### How the biaxial strain in the (10-10) plane changes the strain normal to the plane of MgCdSe2 (R3m)

The target is a strain normal to the plane of 1.0 % for MgCdSe2 (R3m). A deviation of up to 0.1 % is acceptable. We change the biaxial strain in the (10-10) plane and calculate with r2SCAN in the unnamed code. Keep in mind that only a few settings are available. They are -1, -0.5, +0.5 and +1 %.

Our starting point is -0.5 %. There the calculation gives 0.5 %. The current value is too low. Here the physics helps, since a crystal that is stretched in a plane usually gets thinner across it. The next setting is therefore -1 %. It gives 1.0 %. This value lies within the tolerance. The search ends after two runs.